Which biaxial strain in the (001) plane gives SiC3 (P-4m2) a mean nearest-neighbour distance of 1.6852 Å, within 0.0020 Å? This is determined with RPBE in VASP. No settings other than -2, -1, 0, +1 and +2 % are available for runs.

Starting at 0 % gives 1.7055 Å.

So far the result is too high, and because stretching a crystal usually moves its atoms apart, the search moves to -1 %: 1.6950 Å.

A straight line through the last two runs reaches the target at about -1.9 %. The nearest available setting, -2 %, gives 1.6845 Å.

That is close enough to the target, so the search stops here.